# On the pressure required for a chosen minimum direct gap in GaInP2 (P3m1)

At which pressure does the minimum direct gap of GaInP2 (P3m1) reach 0.654 eV, within 0.004 eV? Calculations with LDA in GPAW 26.7.0 are used to find out. No setting other than 0, 0.5, 1 and 1.5 GPa is available for a run.

A first calculation at 0 GPa yields 0.627 eV. A value too low at the extreme setting leaves settings on one side only. Of these, 0.5 GPa comes next. Its result is 0.655 eV. With the target at 0.654 eV, the result falls within the tolerance. The search therefore stops. An interpolation between the runs places the exact value of 0.654 eV near 0.482 GPa.